**Looking through crystals of space group Cm for a given volume per atom**

This section describes a search among 11 crystals of space group Cm for a volume per atom of 29.0 Å³, allowing 0.7 Å³. Candidates are calculated one at a time with PET-OMat-S in UPET. The known values of the mean atomic mass for all candidates are collected in the table below.

| candidate | mean atomic mass (u) |
|---|---|
| Cd4TeSeS2 | 90.0 |
| Y3Sc2InN6 | 46.3 |
| Al3Ga2InAsP5 | 47.1 |
| SiSnC8 | 24.3 |
| ZrHfSi3Ge | 71.1 |
| SiSnPb8 | 180.4 |
| Si7Ge5 | 46.6 |
| Zn4Be2Te3Se3 | 74.9 |
| GaB5As6 | 47.8 |
| Ta3Si4Ge2C5 | 61.5 |
| AlGa3In2Sb4As2 | 91.9 |

For crystals of space group Cm, earlier results indicate that the volume per atom is mostly larger where the mean atomic mass is higher. The choice of candidates follows this trend.

1. Starting with AlGa3In2Sb4As2, we obtain a volume per atom of 30.0 Å³.
2. The result lies above the target, and we therefore turn to a crystal with a lower mean atomic mass: Cd4TeSeS2, whose mean atomic mass is 90.0 u. It gives 29.5 Å³.

Since the result falls within the tolerance, the search ends with this crystal.